Which strain along [0001] under uniaxial stress gives BaTiO3 (P6_3/mmc) the wanted uniaxial stress

Question: which strain along [0001] under uniaxial stress brings the uniaxial stress of BaTiO3 (P6_3/mmc) to -5.092 GPa, within 0.500 GPa? Method: SevenNet-0+D3(BJ) in SevenNet. Only -2, -1, +1 and +2 % can be used as settings.

The first run, at +2 %, gives 4.667 GPa. So far the result is too high. Since more stretching needs more tensile stress, the search moves to -1 %. The value there is -2.390 GPa. A straight line through the last two runs reaches the target at about -2.1 %. The nearest available setting is -2 %. It gives -4.840 GPa. The search ends here, after three runs. The result is within the tolerance.